Which of 13 crystals of space group I-4 has a band gap of 3.2 eV, within 0.1 eV? We calculate the band gap with rev-vdW-DF2 in CP2K, one candidate at a time.

For each candidate we already have the formation energy from previous calculations:

```
candidate   formation energy (eV/atom)
HfSi5N8                         -1.151
Ge5SnN8                          0.033
ZnAl2Se4                        -0.849
Cu2ZnSnS4                       -0.542
ZnGaInTe4                       -0.454
HfGe5N8                         -0.296
GaIn2SbAs4                      -0.007
ZnAlInSe4                       -0.702
ZnCdSn2As4                      -0.110
Cu2ZnSnSe4                      -0.348
ZnIn2Te4                        -0.454
ZrSi5N8                         -1.099
ZnIn2Se4                        -0.557
```

Among crystals of space group I-4, earlier results suggest that the band gap is mostly smaller when the formation energy is higher. The search makes use of this trend. First, we calculate ZnCdSn2As4. The result is 0.0 eV. The value falls short of the target, so we go to a lower formation energy. For HfSi5N8 (formation energy -1.151 eV/atom), the result is 3.4 eV. The linear estimate from the last two results is a formation energy of about -1.090 eV/atom. The closest remaining candidate is ZrSi5N8, with -1.099 eV/atom, and it yields 3.3 eV. The search ends here, as this crystal matches what we were looking for.